Finding the strain along the line at right angles to a shortest lattice vector under uniaxial stress that gives In8Te2Se5S (single layer) a set electron affinity

At which strain along the line at right angles to a shortest lattice vector under uniaxial stress does the electron affinity of In8Te2Se5S (single layer) come to 4.12 eV, within 0.01 eV? We find out with PBE+D3(BJ) in CP2K. Before these calculations we relax all structures with PBEsol. Our data set gives results at -3, -1.5, 0, +1.5 and +3 % only.

The first run, at +3 %, gives 4.37 eV. The first run used a setting at one end of the range and gave a value that is too high. Only settings on one side remain. The next run therefore uses +1.5 %, which gives 4.30 eV. Fit a straight line to the last two points. It predicts the target at about -2.4 %. At -3 %, the nearest setting, we obtain 4.12 eV. That is close enough to 4.12 eV, and we stop here after three runs.

The table lists every run above in the order it was made.

| strain (%) | electron affinity (eV) |
|---|---|
| 3 | 4.37 |
| 1.5 | 4.30 |
| -3 | 4.12 |